## Selecting one of the crystals that contain phosphorus by its maximum atomic spin moment

The search covers 10 crystals that contain phosphorus. Target: a maximum atomic spin moment of 3.0 μB, within 0.2 μB. Each run is one PBE+U calculation in VASP for one candidate. Here is the volume per atom for each candidate, taken from earlier calculations.

```
candidate   structure  volume per atom (Å³)
Na2VP2O8         P4bm                  13.5
Gd2AlNi7P3      I-4m2                  14.0
LiV2P2O8         P2_1                  11.4
EuFe2Ni3P3       Cmcm                  13.4
GdMnP           P-62m                  18.1
LiEuP            Pnma                  21.1
NiP2F12         I-42d                  12.9
Eu2AuAsP       Cmc2_1                  26.5
Eu6Ir6P17       I-43m                  20.2
BaCoPO5            C2                  14.9
```

Among crystals that contain phosphorus, earlier results link volume per atom and maximum atomic spin moment: those with a larger volume per atom mostly have a larger maximum atomic spin moment. This helps us pick.

First candidate: NiP2F12. Result: 1.9 μB. Since the result is too low, we choose a crystal with a larger volume per atom. This is BaCoPO5, at 14.9 Å³. Its result is 2.9 μB. So the search ends with this crystal, close enough to 3.0 μB.